### Exercise: finding a target minimum direct gap among crystals of space group I-4

We search 8 crystals of space group I-4 for a minimum direct gap of 4.8 eV, with a tolerance of 0.1 eV, calculating one candidate at a time with PBEsol in GPAW. The crystal structures had been relaxed with r2SCAN before these calculations were carried out.

For every candidate, the mean atomic mass is already known and is given in the following table.

```
candidate	mean atomic mass (u)
YAlGa2N4	39
Al2CuAuS4	55
NaScW2O8	47
ZrSnS4	56
BeSeO4	25
ScTlAg2S4	74
AlTlAg2S4	72
Be2GeSnAs4	64
```

Among crystals of space group I-4, a higher mean atomic mass has mostly gone with a smaller minimum direct gap in earlier results. This helps us decide which candidate to try.

First, Be2GeSnAs4 is calculated, giving a minimum direct gap of 0.9 eV.

Since the value is too low, we try BeSeO4, whose mean atomic mass is lower at 25 u. The result is 4.9 eV.

This is the crystal we were looking for, so the search stops here.